# Matching a target change in volume per atom within a set of phosphorus-doped crystals

The task is to find, among 13 phosphorus-doped crystals, a crystal with a change in volume per atom of -1.42 % within 0.20 %. We calculate one candidate after another with PBEsol, using the unnamed code. The following table shows the distance to the site's neighbours of the candidates, which earlier calculations provide.

```
candidate  crystal structure                                                              defect  mean distance to neighbours (Å)
Sr2As                 I4/mmm                                           P-doped, cell of 30 atoms                           3.3037
Ca2Ta2O7               Fd-3m                                           P-doped, cell of 44 atoms                           2.3640
Cd2SO                   Cmmm  P-doped, +0.5% biaxial strain in the (110) plane, cell of 32 atoms                           2.5320
AlGaO3                    Cc                                           P-doped, cell of 40 atoms                           2.2791
Y2CS                    R-3m                                           P-doped, cell of 28 atoms                           2.6863
MgZn6CdO8                 Cm                                           P-doped, cell of 32 atoms                           2.3496
MgZn7O8                 P3m1                                           P-doped, cell of 48 atoms                           2.2581
MgBe4Se4S               Imm2                                           P-doped, cell of 50 atoms                           2.3203
Sr3SnO                 Pm-3m                                           P-doped, cell of 35 atoms                           3.5657
Ta2GaC              P6_3/mmc                                           P-doped, cell of 32 atoms                           2.3183
Cd3SeS2                   Cm                                           P-doped, cell of 36 atoms                           2.4845
Ba2TiNbO6             P4/mmm                                           P-doped, cell of 30 atoms                           2.2782
KCSN                    Pbcm                                           P-doped, cell of 32 atoms                           1.5970
```

Among phosphorus-doped crystals, a larger distance to the site's neighbours mostly goes with a smaller change in volume per atom, according to earlier results. This guides which candidate I pick next. The search opens with P-doped MgZn7O8, which gives 2.35 %. To bring the result down, we look for a crystal with a larger distance to the site's neighbours. P-doped Sr2As, at 3.3037 Å, gives -0.55 %. Since the last value is too high, the next candidate is P-doped Sr3SnO, with a larger distance to the site's neighbours of 3.5657 Å. We obtain -1.41 %. The search stops here, after three runs, because this crystal meets the target closely enough.